We look for the share of Si replaced by Sn that brings the bulk modulus of Si (diamond) to 39 GPa (tolerance 1 GPa), calculating with PBE in CP2K. The choice is limited to 0, 12.5, 62.5, 75 and 100 %. Settings in between can't be run.

A first run at 62.5 % comes out at 48 GPa. That is too high. One run alone does not tell which way to go, so the next is at 0 %. It gives 89 GPa.

The linear estimate from the last two runs is about 76 %. The closest available setting is 75 %, and it gives 42 GPa. The direction is right but the step was too short. Going further, to 100 %, gives 35 GPa. This search comes up empty. The results for 75 % and 100 %, which are next to each other, bracket 39 GPa, but neither is within the tolerance. 75 % gets closest, at 42 GPa. A straight line between them crosses the target at roughly 86 %.